Objective: find the pressure at which the mean nearest-neighbour distance of Li6BrF5 (P2/m) reaches 1.989 Å, within 0.002 Å. Method: PBE calculations in VASP 6.6.1. The accessible settings are limited to 0, 2, 4 and 6 GPa.

Run 1 at 2 GPa: 1.999 Å. Pressure usually brings the atoms closer together. With the value too high, this points to 6 GPa as the next setting. Result: 1.975 Å. A straight line through the last two runs reaches the target at about 3.7 GPa. The nearest available setting is 4 GPa, which gives 1.989 Å. This is within tolerance of the target, and the search ends.